Calculations with PBEsol in GPAW were used to find at which thickness of a film with (11-20) faces the minimum direct gap of GaAgTeSe (P3m1) came to 1.745 eV, within 0.040 eV. The calculations could be set up only at the following settings: 3.8, 5.8, 7.7 and 9.6 Å.

The search began at 7.7 Å, which gave 1.179 eV.

The value fell short of the target, and one run alone gave no direction. A run at 5.8 Å followed and gave 1.234 eV.

The last step went the right way but not far enough, so the next run was at 3.8 Å, further on. It gave 1.723 eV.

The result matched the target of 1.745 eV within the tolerance, and no further runs were made.